Here we search 15 crystals that contain oxygen for a density of 7.3 g/cm³, to within 0.2 g/cm³. Each candidate is calculated in turn with r2SCAN, using VASP.

The mean atomic mass of each candidate is already known and is listed below.

| candidate | structure | mean atomic mass (u) |
|---|---|---|
| LiTaO3 | Pnma | 47 |
| Li2ZrSO6 | R3 | 23 |
| LiAl2AgO4 | P-6m2 | 29 |
| LiInO | C2/m | 46 |
| ZnPb2O3 | C2/m | 88 |
| MgTiO3 | Cm | 24 |
| Sc2TiFeO6 | Amm2 | 29 |
| PbTiO3 | Imma | 61 |
| TaSbO5 | I4mm | 55 |
| ZrSi2SnO8 | Pmmm | 33 |
| WSiGeO6 | P2 | 42 |
| Sr2Hf2TeO5 | I422 | 74 |
| Au6SbAsO8 | P23 | 94 |
| KZr2AlO6 | Fm-3m | 34 |
| Zr3Hf2O10 | R-3m | 53 |

Among crystals that contain oxygen, a higher mean atomic mass has mostly gone with a higher density in earlier results. That is used here to pick candidates.

1. Candidate one is LiInO, and it gives 4.7 g/cm³.
2. That is too low, so a crystal with a higher mean atomic mass is next: Sr2Hf2TeO5, whose mean atomic mass is 74 u. It gives 7.4 g/cm³.

That matches 7.3 g/cm³ closely enough, so this crystal is the one.